### Adjusting biaxial strain in the (0001) plane to obtain a given volume per atom for C (P6_3/mmc)

At which biaxial strain in the (0001) plane does the volume per atom of C (P6_3/mmc) reach 9.081 Å³, within 0.030 Å³? Calculations with r2SCAN+rVV10 in the unnamed code are used to answer this. Calculations are available at 0, +1, +2 and +3 % and at no other settings.

Starting at +3 % gives a value of 9.289 Å³.

It is known that stretching a crystal usually gives it more volume. Given a value that is too high, the search turns to +2 %, where the result is 9.091 Å³.

This lies within the tolerance of the target, and the search ends after two runs.